This brief looks for the thickness of a film with (100) faces at which VPt4Mo (C2/m) has a density of states near the Fermi level of 0.947 states/eV per atom, to within 0.040 states/eV per atom. The calculations use PBE and are run with GPAW. For reference, the available settings are 4.2, 8.4, 12.6 and 16.8 Å, and no others.

At 4.2 Å, the first calculation yields 1.990 states/eV per atom. A value above the target at the outermost setting leaves settings on one side only. The next, 12.6 Å, yields 1.063 states/eV per atom. Since the change was in the right direction but too small, we continue to 16.8 Å, which yields 0.953 states/eV per atom. That is close enough to the target of 0.947 states/eV per atom, and the search stops here.